Target: minimum direct gap of Li2Se (antifluorite) equal to 4.0 eV within 0.1 eV, varying pressure. Method WC, code Elk 10.4.9. The structures had been relaxed with PBEsol beforehand. The setting can only take the values 0, 2, 4, 6 and 8 GPa.

First run, at 0 GPa: 3.3 eV.

Result of the first run is too low, and it was taken at the outermost setting. The search therefore continues on the only side left, with 4 GPa, giving 3.7 eV.

That step went the right way but not far enough, so next is 8 GPa: 4.0 eV.

The target was 4.0 eV, and this result is within the tolerance, which ends the search.